For Ta2Nb3N5 (Cm), which biaxial strain in the (001) plane brings the volume per atom to 11.183 Å³, within 0.030 Å³? We calculate it with PET-MAD-S 1.6, using UPET 0.3.1. The available runs are at -2, -1, 0, +1 and +2 % only.

At 0 % the result is 10.847 Å³.

The value so far is too low. Since stretching a crystal usually gives it more volume, the next setting to try is +1 %, and it gives 11.006 Å³.

Fit a straight line to the last two results and the target lands at roughly +2.1 %. At +2 %, the nearest setting, we get 11.171 Å³.

That is within the tolerance, so the search stops here.

The table below lists every run described above, in the order they were made.

```
strain (%)  volume per atom (Å³)
0                         10.847
1                         11.006
2                         11.171
```